To find out at which strain along [100] under uniaxial stress the mean nearest-neighbour distance of SiGe (Ama2) equals 2.3839 Å within 0.0004 Å, a series of Tersoff runs was made in LAMMPS. Keep in mind that results exist only at -1.6, -0.8, 0, +0.8 and +1.6 %.

Starting at 0 %, we get 2.3794 Å. The value so far is too low. Since stretching a crystal usually moves its atoms apart, the next setting to try is +1.6 %, which gives 2.3841 Å. That counts as a match for the target, and the search ends here after two runs. An interpolation between the runs puts the exact value of 2.3839 Å at about +1.532 %.